The task is to find, among 12 point defects in crystals that contain mercury, a crystal whose change in volume per atom is 3.42 % to within 0.30 %. Candidates are computed one by one with r2SCAN in GPAW. For reference, the table below lists the distance to the site's neighbours of every candidate, taken from earlier calculations.

```
candidate	crystal structure	defect	mean distance to neighbours (Å)
Zn4Hg2TeSe5	P3m1	25% Tl	2.90
MgCdHg2Se4	Pmm2	Bi-doped, cell of 32 atoms	2.81
Cd3Hg2Te5	R3m	Sb-doped, cell of 30 atoms	2.75
In2HgTe4	I-4	25% Zr	2.77
Mg3HgSe2S2	P3m1	25% As	2.62
Hg4Pt	Im-3m	25% Mg	2.63
Cd3Hg3SeS5	P3m1	20% Bi	2.92
CdHgTeSe	Pmm2	25% Sb	2.75
Zn5HgTeS5	P3m1	Cd-doped, cell of 36 atoms	2.53
TaHg3	Cu3Au type	16.7% Pb	3.09
Cd2HgTe2Se	P3m1	25% As	2.63
K4HgP2	R-3m	Ba-doped, cell of 28 atoms	3.68
```

The choice is guided by what earlier results show for point defects in crystals that contain mercury, namely that a larger distance to the site's neighbours mostly comes with a larger change in volume per atom.

1. For the first candidate, Zn4Hg2TeSe5 with 25% Tl, the calculation gives 1.53 %.
2. That is too low, so next we take a crystal with a larger distance to the site's neighbours: TaHg3 with 16.7% Pb, whose distance to the site's neighbours is 3.09 Å. It gives 3.57 %.

That matches 3.42 % within the tolerance, so this crystal is the one sought, found after two runs.